The aim here is to find the strain along [0001] under uniaxial stress for which AlGa2P3 (P3m1) has a uniaxial stress of -1.274 GPa, within 0.300 GPa, using PET-OMAD-S calculations in UPET 0.3.1. Runs are limited to -2, -1, +1 and +2 %, and no intermediate settings are available.

Starting at +2 %, we obtain 2.740 GPa. So far the value is too high. It is known that more stretching needs more tensile stress. The search therefore moves to -1 %, which gives -1.434 GPa. The result is within the tolerance of the target value, so no further runs are needed. An interpolation between the runs places the exact value of -1.274 GPa at about -0.89 %.